# The search for a given maximum gap near the Fermi level among zinc-doped crystals

This section searches 9 zinc-doped crystals for one whose maximum gap near the Fermi level equals 0.54 eV, allowing a deviation of 0.10 eV. Each candidate is calculated separately in the unnamed code with PBEsol.

The following table lists the change in volume per atom of the candidates, taken from earlier calculations.

```
candidate   crystal structure                      defect  change in volume (%)
CdGeP2                  I-42d  Zn-doped, cell of 32 atoms                  -0.2
GaCd2AgTe4              I-42m  Zn-doped, cell of 32 atoms                  -0.5
AgBC4N4                 P-43m  Zn-doped, cell of 40 atoms                   5.0
Cs4CdAsP                  R3m  Zn-doped, cell of 28 atoms                  -1.3
AlBN2                  Pmc2_1  Zn-doped, cell of 64 atoms                   2.0
Cd2TeSe                  P3m1  Zn-doped, cell of 32 atoms                  -1.3
Li7TaO6                    R3  Zn-doped, cell of 28 atoms                   3.8
KMgF3        cubic perovskite  Zn-doped, cell of 40 atoms                   0.6
ScAlIn2O6                  R3  Zn-doped, cell of 40 atoms                   1.3
```

For zinc-doped crystals, previous results suggest that the change in volume per atom and the maximum gap near the Fermi level tend to rise together: those with a larger change in volume per atom mostly have a larger maximum gap near the Fermi level. This serves as a guide in the present search.

As the first candidate, Zn-doped Li7TaO6 is calculated, yielding a maximum gap near the Fermi level of 3.20 eV. To lower the result, a candidate with a smaller change in volume per atom is selected, namely Zn-doped ScAlIn2O6 (1.3 %). It yields 2.51 eV. This value is too high, so a crystal with a smaller change in volume per atom is considered next: Zn-doped GaCd2AgTe4, whose change in volume per atom is -0.5 %. It gives 0.51 eV. The result matches the target of 0.54 eV within the tolerance, so this crystal is identified as the one sought.